**Search over biaxial strain in the (0001) plane for a chosen maximum zone-centre phonon frequency without LO shift of TaAs (WC type)**

At which biaxial strain in the (0001) plane does the maximum zone-centre phonon frequency without LO shift of TaAs (WC type) come to 245.51 cm⁻¹, within 0.90 cm⁻¹? This was answered with PET-MAD-S 1.6 calculations in UPET. Runs were possible only at -3, -1.5, 0, +1.5 and +3 %.

A first calculation at 0 % returned 253.27 cm⁻¹. Since the result was too high and the direction was not yet known, a run at +3 % was added. It returned 244.98 cm⁻¹. As this lay within the tolerance, the search stopped here, having used two runs.